Among 12 crystals that contain selenium, we seek one with a longitudinal speed of sound of 3.903 km/s within 0.040 km/s. The calculations use SevenNet-l3i5 as implemented in SevenNet, one candidate at a time. For guidance, the known mean atomic mass of each candidate appears below.

```
candidate	structure	mean atomic mass (u)
CdPbSe2	R-3m	119.39
BeCd2Se2S	I-4m2	70.64
Cu2HgSiTeSeS2	Cm	78.31
Hg3SeS2	P3m1	124.14
NaLiY2Se4	Cm	65.45
Y3BiSe2O4	Amm2	69.76
Bi8Te3SeO8	C2/m	113.08
Sn2Se3S	R-3m	84.40
GaInSe2	P2/m	85.62
MgCd2Se2S	I-4m2	73.19
CdSe	zinc blende	95.69
Mg6Se5S	R3	47.73
```

The choice of candidates follows a trend in earlier results for crystals that contain selenium. There, a higher mean atomic mass mostly comes with a lower longitudinal speed of sound.

Our first candidate, Mg6Se5S, yields 4.816 km/s. The value lies above the target, so we move to a higher mean atomic mass. CdSe has 95.69 u and gives 3.443 km/s. The last two results define a straight line. It meets the target at a mean atomic mass of roughly 79.62 u. We take Cu2HgSiTeSeS2 (78.31 u), the nearest candidate left, and obtain 3.736 km/s. A straight line through the last two results puts the target at a mean atomic mass of about 68.40 u. Among the remaining candidates, Y3BiSe2O4 comes nearest, at 69.76 u. It gives 4.051 km/s. We draw a straight line through the last two results. It places the target near a mean atomic mass of 73.78 u. The nearest remaining candidate, MgCd2Se2S at 73.19 u, gives 3.988 km/s. The search ends without a match. The results so far and the search rule place the wanted crystal at a mean atomic mass between 73.19 u and 78.31 u. No untried candidate has a mean atomic mass in that range. The closest result was that of MgCd2Se2S, at 3.988 km/s.